At what share of Ga replaced by Al is the lattice parameter c of Ga2SbAs (P3m1) 6.798 Å, to within 0.001 Å? We find out with LDA calculations in CP2K. Runs are possible only at 0, 12.5, 50, 75 and 100 %.

Starting at 12.5 %, the calculation returns 6.805 Å.
The value is too high. To learn which way it moves, we run at 50 % as well and obtain 6.814 Å.
The result moves further from the target, so we switch to the other side and run at 0 %. It yields 6.798 Å.
That is within the tolerance. The search ends after three runs.